Which of the crystals that contain zinc has the wanted formation energy

Among 15 crystals that contain zinc, we look for one whose formation energy is -0.380 eV/atom, to within 0.060 eV/atom. Each candidate is calculated separately with LDA, using CP2K.

We already know the mean atomic mass of each crystal, and the table gives these values.

```
candidate           mean atomic mass (u)
ZnSeCl (P2_1/m)                       60
ZnAlGaSe4 (I-4)                       68
ZnAl2Te4 (P-42m)                      90
ZnSn3O4 (Pmm2)                        61
ZnIn4CdO8 (F-43m)                     55
Zn3Cd3SeS5 (Cm)                       64
ZnNiAg (P-62m)                        77
Mg6ZnGeSe8 (C2/m)                     57
Zn5HgTe4Se2 (P3m1)                   100
ZnNi3C (Pm-3m)                        51
Mg2ZnCuO4 (P4/mmm)                    30
ZnHgTeS (Pmm2)                       106
ZnPbI4 (R-3m)                        130
Zn3Cd3SeS5 (P3m1)                     64
Mg2ZnCdS4 (I-42m)                     44
```

Earlier results for crystals that contain zinc show that those with a higher mean atomic mass mostly have a higher formation energy. We use this to guide the choice of candidates. We start the search with ZnAl2Te4 and obtain -0.455 eV/atom. That lies below the target, so we look for a higher mean atomic mass. The choice is Zn5HgTe4Se2, whose mean atomic mass is 100 u, and the result is -0.417 eV/atom. This crystal is the one we were looking for, so the search ends here.